Target: a bulk modulus of 179.28 GPa (tolerance 6.00 GPa) among 12 crystals that contain titanium. I run PET-OMat-S in UPET on one candidate after another. For each candidate the mean nearest-neighbour distance is already known from earlier calculations, as follows.

| candidate | mean nearest-neighbour distance (Å) |
|---|---|
| ZrTiNbN3 (I4mm) | 2.1550 |
| TiNbN2 (P3m1) | 1.9731 |
| TiTaNbN3 (P-62c) | 2.0975 |
| TiAlCoCu (P4mm) | 2.5206 |
| TiTaRhRu (P4mm) | 2.6656 |
| Sc2TiS4Cl2 (I4/mmm) | 2.4269 |
| TiNbAsC (R3m) | 2.3154 |
| HfTi2W3N6 (P3m1) | 2.1791 |
| Ti2Ta2Si3Ge (Pmm2) | 2.6027 |
| TiWC (Pna2_1) | 2.1048 |
| Ti3Al2Cu (P2/m) | 2.7414 |
| TiTa3Si2 (Fmm2) | 2.5985 |

I go by a trend from earlier results for crystals that contain titanium: the ones with a larger mean nearest-neighbour distance mostly have a lower bulk modulus.

I begin with Sc2TiS4Cl2 and get 42.86 GPa. Too low, so next a crystal with a smaller mean nearest-neighbour distance: TiTaNbN3, at 2.0975 Å. It gives 271.55 GPa. The linear estimate from the last two results is a mean nearest-neighbour distance of roughly 2.2304 Å. The closest remaining candidate is HfTi2W3N6, at 2.1791 Å. Result: 309.51 GPa. For HfTi2W3N6 the value went the wrong way despite its mean nearest-neighbour distance, so the rule of thumb does not hold every time. The search continues. Since the value is too high, I pick TiNbAsC, whose mean nearest-neighbour distance is larger at 2.3154 Å. Result: 176.35 GPa. This crystal meets the target of 179.28 GPa, and the search is over.